The aim is to find the biaxial strain in the (100) plane that brings the strain normal to the plane of GaIn3As2N2 (P-4m2) to −1.134 % with a tolerance of 0.200 %. Calculations are carried out at the MACE-MPA-0 level in MACE 0.3.16. The search is restricted to the discrete settings -2, -1, +1 and +2 %.

The search begins at −1 %, where the value is 1.198 %.

The result to date is too high. It is established that a crystal that is stretched in a plane usually gets thinner across it, so the search continues with +1 %, for which a value of −1.203 % is obtained.

The result agrees with −1.134 % to within the tolerance, so the search ends here, after two runs in total.